### The density of states near the Fermi level of films that contain molybdenum: locating a match

We look for a crystal with a density of states near the Fermi level of 0.473 states/eV per atom within 0.040 states/eV per atom among 14 films that contain molybdenum. Each candidate gets its own PBE calculation in Quantum ESPRESSO 7.5. For each candidate, the table gives the mean nearest-neighbour distance known from earlier calculations.

| candidate | crystal structure | film | mean nearest-neighbour distance (Å) |
|---|---|---|---|
| NbW2Mo3(010) | Amm2 | 4.5 Å | 2.610 |
| NbMo2(0001) | CdI2 type | 11.2 Å | 2.648 |
| NbMo2N3(11-20) | – | 9 Å, Nb at the surface | 2.132 |
| MoSiGe(010) | P2_1/m | 5.1 Å | 2.516 |
| WMoSi4(100) | C2/m | 3.9 Å | 2.509 |
| MoSiC2(11-20) | R3m | 9.3 Å | 1.903 |
| W5Mo(010) | Cmmm | 9.0 Å | 2.691 |
| Ta2W2Mo(110) | I4mm | 4.6 Å | 2.613 |
| TaWMo(11-20) | P3m1 | 11.3 Å | 2.707 |
| Ta3Mo3P2N4(10-10) | – | 8 Å, P at the surface | 2.201 |
| MoSi3C4(11-20) | P3m1 | 7.8 Å | 1.857 |
| MoSi(001) | P2_13 | 9.8 Å | 2.501 |
| MoB4(110) | Immm | 10.2 Å | 1.832 |
| MoP2(100) | C2/m | 7.4 Å | 2.420 |

For films that contain molybdenum, earlier results link a larger mean nearest-neighbour distance mostly to a higher density of states near the Fermi level. We pick candidates with this in mind.

We start with Ta2W2Mo(110), which gives 1.419 states/eV per atom. That is too high, so we take a crystal with a smaller mean nearest-neighbour distance: MoB4(110), with 1.832 Å. It gives 0.246 states/eV per atom. Fitting a straight line to the last two results places the target at a mean nearest-neighbour distance of about 1.983 Å. MoSiC2(11-20), at 1.903 Å, is the closest of those left, and its result is 0.467 states/eV per atom. This meets the target 0.473 states/eV per atom, so this crystal is the one we look for. The search ends after three runs.